Which of 16 crystals that contain gallium has a minimum direct gap of 3.648 eV, within 0.100 eV? To find out, I calculated the minimum direct gap with rSCAN in GPAW for one candidate after another. Before these calculations, the crystal structures were relaxed with PBEsol. Each candidate is listed below with its mean atomic mass, known in advance.

| candidate | structure | mean atomic mass (u) |
|---|---|---|
| GaInP2 | R3m | 61.62 |
| GaInCu2Te4 | I-4 | 102.75 |
| Al2GaP3 | C222 | 36.10 |
| Al3Ga3AsP5 | P3m1 | 43.33 |
| AlGa3O6 | Cm | 33.21 |
| AlGaIn2Se6 | Cm | 80.02 |
| LuGa2InO6 | Cm | 52.52 |
| GaInO3 | R3c | 46.51 |
| GaInAs2 | P-4m2 | 83.60 |
| GaIn2As2P | Cm | 80.03 |
| Ga2InBiO6 | P-3m1 | 55.92 |
| YGa4BN6 | P3m1 | 38.55 |
| Sr2VGaO6 | Fm-3m | 39.19 |
| Ga8AsP7 | R3 | 53.10 |
| Sr2GaSbO6 | Fm-3m | 46.27 |
| Ga2O3 | R-3c | 37.49 |

For crystals that contain gallium, the earlier data suggest a pattern: the mean atomic mass and the minimum direct gap mostly move in opposite directions. So when I needed a smaller minimum direct gap, I looked at candidates with a higher mean atomic mass.

I calculated Sr2GaSbO6 first. The result was 1.774 eV. The value lies below the target, so I went on to Al2GaP3, whose mean atomic mass is lower (36.10 u). It gave 1.944 eV. The result was below the target, so the next run was AlGa3O6, with its lower mean atomic mass of 33.21 u. It gave 3.560 eV. With this result within the tolerance, the search is over after three runs, and this is the crystal I was after.